To find the biaxial strain in the (110) plane for which the mean nearest-neighbour distance of SiC (zinc blende) is 1.8977 Å (within 0.0008 Å), I ran a series of EDIP calculations in LAMMPS. Only 0, +0.75, +1.5 and +2.25 % can be used as settings.

I started at 0 %, which gives 1.8890 Å.

The value so far is too low. Since stretching a crystal usually moves its atoms apart, I moved to +1.5 %, which gave 1.8961 Å.

The last step went in the right direction but not far enough, so I continued to +2.25 %. It gives 1.9002 Å.

I could not find a setting within the tolerance. The target of 1.8977 Å falls between the results for the adjacent settings +1.5 % and +2.25 %. The nearest result is that of +1.5 %, 1.8961 Å. Linear interpolation between the two gives an estimate of about +1.79 % for the target.

Below, each run mentioned in the text appears in the order in which I performed it.

| strain (%) | mean nearest-neighbour distance (Å) |
|---|---|
| 0 | 1.8890 |
| 1.5 | 1.8961 |
| 2.25 | 1.9002 |